### Share of P replaced by Sb needed to reach a target lattice parameter a in GaB3P4 (P-43m)

At which share of P replaced by Sb does the lattice parameter a of GaB3P4 (P-43m) reach 4.96 Å, within 0.04 Å? This is answered here by calculations with MACE-MPA-0 in MACE 0.3.16. Calculations are available only at the following settings: 0, 25, 75 and 100 %.

The first run, at 75 %, gives 5.31 Å. This is too high, and with only one run it is not yet clear which way to go. A second run is therefore made at 0 %, giving 4.76 Å.

Drawing a straight line through the last two points gives about 27 % for the target. The nearest setting we can use is 25 %. It gives 4.95 Å. This meets the target within the tolerance, and the search stops after three runs.